There are 12 crystals of space group R-3c to choose from. The aim is a volume per atom of 13.75 Å³, within 0.20 Å³. Candidates are calculated one after the other with PBE+U in VASP 6.6.1. The table gives the mean atomic mass of each candidate. These values are known in advance.

| candidate | mean atomic mass (u) |
|---|---|
| NiCO3 | 23.7 |
| Sr3CrCdO6 | 47.6 |
| Mn2Pb3O6 | 75.2 |
| CrBO3 | 22.2 |
| Mg3Mn2O6 | 25.3 |
| GdBe6AlAu3 | 75.4 |
| GdGa7Ir3 | 111.1 |
| CoCO3 | 23.8 |
| Sr3VPdO6 | 46.9 |
| Ca3CrCoO6 | 29.7 |
| Ca3ScFeO6 | 28.8 |
| Sr3CrRhO6 | 46.7 |

The choice is guided by a trend. For crystals of space group R-3c, those with a higher mean atomic mass mostly show a larger volume per atom. A first calculation, for Mn2Pb3O6, gives a volume per atom of 14.42 Å³. Too high. We move to a lower mean atomic mass and select Sr3CrCdO6, with 47.6 u. There the value is 14.31 Å³. The result lies above the target. We therefore turn to a crystal with a lower mean atomic mass: Sr3CrRhO6, at 46.7 u. Its value is 13.63 Å³. This crystal meets the requirement, and the search ends.